Which biaxial strain in the (001) plane gives Mg3CdO4 (Pm-3m) a volume per atom of 10.46 Å³ within 0.03 Å³? Calculations with r2SCAN in VASP 6.6.1 answer this. Calculations are available only at -2, -1, 0, +1 and +2 %.

Starting from 0 % gives 10.59 Å³.

The value so far is too high. Since stretching a crystal usually gives it more volume, the next run uses −1 %, which gives 10.46 Å³. This is within the tolerance, so the search ends after two runs.